Selecting from point defects in crystals that contain arsenic by change in volume per atom

Which of the 12 point defects in crystals that contain arsenic reaches a change in volume per atom of 1.66 %, within 0.10 %? To answer this, r2SCAN calculations in VASP are run for one candidate at a time.

The table below lists the distance to the site's neighbours for each candidate, taken from earlier calculations.

```
candidate,crystal structure,defect,mean distance to neighbours (Å)
TaAs,I4_1md,"Bi-doped, cell of 36 atoms",2.756
In8As5P3,P2,6.25% Sn,2.668
AlGa4As5,I-4,"Sn-doped, cell of 30 atoms",2.576
Al4As3P,Pmm2,"Sb-doped, cell of 32 atoms",2.612
MgSiAs2,I-42d,"S-doped, cell of 32 atoms",2.477
Ga2InAs2P,P3m1,"Cd-doped, cell of 24 atoms",2.565
B3SbAs2,P3m1,"Se-doped, cell of 24 atoms",2.196
Ga6SbAs5,R3,10% Si,2.397
In3AsPN,P3m1,5.56% Sn,2.531
Al3BiSbAs,P3m1,"Zn-doped, cell of 24 atoms",2.572
Al3In2Sb2As3,R3m,"Sn-doped, cell of 30 atoms",2.702
AlInSbAs,P3m1,11.1% Te,2.864
```

Guiding the choice is a trend seen in earlier results for point defects in crystals that contain arsenic, where a larger distance to the site's neighbours mostly goes with a larger change in volume per atom.

The first candidate is In8As5P3 with 6.25% Sn, with a change in volume per atom of 1.08 %.

The value lies below the target, so the search turns to a larger distance to the site's neighbours and takes Sn-doped Al3In2Sb2As3, at 2.702 Å. This gives -0.27 %.

This does not follow the rule of thumb: Sn-doped Al3In2Sb2As3 lies further from the target than before, so more than the distance to the site's neighbours is involved. The search continues. Since the result is below the target, the next candidate has a larger distance to the site's neighbours. The choice is AlInSbAs with 11.1% Te (2.864 Å), which gives 2.10 %.

A straight line through the last two results puts the target at a distance to the site's neighbours of about 2.834 Å. Of those left, Bi-doped TaAs comes nearest (2.756 Å), and it gives 1.69 %.

Its value matches the target of 1.66 % within the tolerance, so the search ends here.